## Which of the crystals that contain lutetium has the volume per atom I am after

I am searching 13 crystals that contain lutetium for a volume per atom of 14.2 Å³, within 0.3 Å³, calculating one candidate at a time with PBE in VASP.

The table below gives the mean atomic mass of each candidate, which I already had.

\begin{tabular}{lr}
\hline
candidate & mean atomic mass (u) \\
\hline
Lu4Co7Ge6 (Im-3m) & 91.07 \\
Lu2MgO4 (I4/mmm) & 62.61 \\
LuClO (P4/nmm) & 75.47 \\
Lu6V6AlCu16 (I4/mmm) & 82.73 \\
Lu3Cd8Ni3Pt (Fm-3m) & 119.69 \\
LuHO2 (Pmn2\_1) & 51.99 \\
Lu2Cr4Si3P2 (Ibam) & 64.01 \\
Lu2Co17B3 (R-3m) & 62.92 \\
LuGaAg2O4 (P-1) & 65.55 \\
LuYBiSb (R3m) & 148.65 \\
DyLuNi12P7 (P-6) & 59.93 \\
LuAl2 (cubic Laves) & 76.31 \\
LuYTa2O8 (P2) & 62.81 \\
\hline
\end{tabular}

Previous results for crystals that contain lutetium link a higher mean atomic mass with a larger volume per atom in most cases, and I choose the next candidate with that in mind.

1. Starting with Lu6V6AlCu16, I get a volume per atom of 15.8 Å³.
2. The result is above the target, so I picked LuClO, with a lower mean atomic mass of 75.47 u. Result: 19.1 Å³.
3. The result for LuClO moved away from the target, against the rule of thumb, so the mean atomic mass is not all that counts. To bring the value down I chose LuHO2, whose mean atomic mass of 51.99 u is lower. Its result is 11.2 Å³.
4. The linear estimate from the last two results is a mean atomic mass of about 60.91 u. The closest remaining candidate is DyLuNi12P7, at 59.93 u, which gives 12.3 Å³.
5. To bring the value up I chose LuGaAg2O4, whose mean atomic mass of 65.55 u is higher. Its result is 14.1 Å³.

That matches 14.2 Å³ within tolerance, so I have my crystal.